I wanted to find which of 9 crystals of space group R3m has a maximum zone-centre phonon frequency without LO shift of 307 cm⁻¹, within 4 cm⁻¹, calculating the maximum zone-centre phonon frequency without LO shift for one candidate at a time with r2SCAN in GPAW.

I list the candidates with their mean atomic mass, which was available before the search.

```
candidate	mean atomic mass (u)
NbAu3Te3Se	143.2
Cu3TeS3Cl	56.2
ZnHgSeS	94.3
ZnHgTeS	106.4
In2AsP	83.9
SnPbSeS	109.2
NbAg3Te3Se	109.8
NbCu3Te3Se	93.2
ZnCdTeSe	96.1
```

To choose among the candidates, I rely on earlier results for crystals of space group R3m, which show that those with a higher mean atomic mass mostly have a lower maximum zone-centre phonon frequency without LO shift.

My first calculation was for ZnHgTeS. It gave 294 cm⁻¹.

Since the value falls short of the target, I took ZnCdTeSe, whose mean atomic mass is lower at 96.1 u. The result was 204 cm⁻¹.

For ZnCdTeSe the value moved the wrong way, so the mean atomic mass is only a rough guide. The search continued. To bring the value up, I picked In2AsP, with a lower mean atomic mass (83.9 u), and got 307 cm⁻¹.

That matches the target of 307 cm⁻¹ within the tolerance, so this is the crystal I was after.